**Finding the pressure that gives AlInGe (P6_3/mmc) a chosen density**

Using the unnamed code with PBEsol, we search for the pressure at which AlInGe (P6_3/mmc) reaches a density of 6.31 g/cm³, within 0.06 g/cm³. Calculations are available only at the following settings: 0, 2, 4, 6 and 8 GPa.

At 0 GPa, the first calculation gives 5.38 g/cm³.

The value so far is too low. Since pressure raises the density, the next setting should lie on the side this indicates, so we try 4 GPa. It gives 6.16 g/cm³.

Since the last step helped but did not go far enough, the next run is at 6 GPa. It gives 6.31 g/cm³.

That is close enough to 6.31 g/cm³, and the search stops after three runs.

To summarize, the table that follows gives each run in turn, in the order in which they were made.

| pressure (GPa) | density (g/cm³) |
|---|---|
| 0 | 5.38 |
| 4 | 6.16 |
| 6 | 6.31 |